The task is to determine the share of N replaced by O that brings the lattice parameter b of Zr2Hf3N5 (C2/m) to 3.2273 Å ± 0.0004 Å, by calculations with PET-OMat-S in UPET 0.3.1. The accessible settings are limited to 0, 6.67, 10 and 20 %.

The search begins at 0 %, which gives 3.2190 Å. A value too low at the extreme setting leaves settings on one side only. Of these, 10 % comes next. Its result is 3.2271 Å. With the target at 3.2273 Å, the result falls within the tolerance. The search therefore stops.